## Which thickness of a film with (110) faces gives FeCoPd (I4mm) the wanted net spin moment per atom

PBEsol calculations in GPAW are used to find the thickness of a film with (110) faces that gives FeCoPd (I4mm) a net spin moment per atom of 1.634 μB. A result within 0.008 μB counts as a match. The settings that can be computed are 3.9, 5.8, 7.8 and 9.7 Å.

The search starts at 7.8 Å. The result there is 1.655 μB. The result is too high. With only one point, the direction is unknown. A second run at 5.8 Å gives 1.686 μB. Wrong direction. The search switches to 9.7 Å. There the value is 1.634 μB. This lies close enough to the target of 1.634 μB. The search stops after three runs.